### Matching a desired volume per atom within a set of crystals that contain arsenic

This search goes through 15 crystals that contain arsenic to find one with a volume per atom of 25.46 Å³ within 0.50 Å³. The calculations use LDA in SIESTA, one crystal at a time. Known values of the mean atomic mass for the candidates are collected in this table.

```
candidate            mean atomic mass (u)
SbAsTe2S (C2/m)                     96.79
In4AsN3 (P-43m)                     72.03
GaSbAs2 (P3m1)                      85.33
B3AsN2 (C2/m)                       22.56
AlGa2As2N (I-4m2)                   55.05
AlIn3As4 (Pmm2)                     83.89
Al2Ga2As3P (Pm)                     56.14
ZnInAsTe (R3m)                      95.68
CsZn4AsP2 (P4/mmm)                  66.41
Ga2In4As3P3 (Cm)                    76.37
In4SbAs3 (Pmm2)                    100.73
Zn2AsI (R3m)                        83.15
WMo4As4P (Cm)                       89.83
ZrZn4As2P2 (P4/mmm)                 62.73
In4SbAsN2 (Pmm2)                    85.50
```

Since earlier results for crystals that contain arsenic show that a higher mean atomic mass mostly goes with a larger volume per atom, the mean atomic mass serves as a guide in this search.

We start with Ga2In4As3P3, which gives 24.69 Å³. The result lies below the target. We therefore move to a higher mean atomic mass and calculate Zn2AsI (83.15 u), which yields 25.79 Å³. This is the crystal that was looked for, so the search ends here.